Using EAM in LAMMPS 22 Jul 2025, we calculate the Young's modulus of 12 crystals that contain cobalt one by one until a value of 40.1 GPa, within 4.0 GPa, turns up. We start from the volume per atom of each candidate, known from earlier calculations:

```
candidate,structure,volume per atom (Å³)
Co2Ni2Cu,R-3m,11.2
Ti2CoCu,P4/nmm,14.5
CoNi2Pt,R-3m,11.9
FeCoNi2Pd2Pt2,Pmmm,12.9
Fe2Co3Ni3,P4mm,11.2
Fe5Co2,C2/m,11.5
Zr4CoAg,I422,19.9
CoNi6Pd,P4/mmm,11.5
CoNi2Pt2,R3m,12.4
Ta5Co11,P4mm,12.7
Fe2CoNi3Pt2,Pmmm,11.7
Fe2Co2NiPd3,P2/m,12.8
```

Earlier results for crystals that contain cobalt point to a trend. A larger volume per atom mostly comes with a lower Young's modulus, so we pick candidates accordingly.

The calculation for Fe2CoNi3Pt2, our first candidate, gives a Young's modulus of 148.4 GPa. That result is too high, so a crystal with a larger volume per atom comes next: Zr4CoAg, whose volume per atom is 19.9 Å³. It gives 41.9 GPa. This is the crystal we were looking for, so the search ends here.